We want the biaxial strain in the (001) plane that brings the density of states near the Fermi level of Al5Co4Ni (P4/m) to 0.57 states/eV per atom, to within 0.01 states/eV per atom. Calculations with PBEsol in VASP 6.6.1 are used to find it. Calculations are available only at the following settings: -3.6, -2.4, -1.2 and 0 %.

Our first setting is 0 %. The result is 0.61 states/eV per atom.

The first run used the setting at one end of the available range, and its result was too high. That leaves only the settings on one side, so the workflow moves on to -2.4 %, which gives 0.57 states/eV per atom. The result is within the tolerance, which ends the search.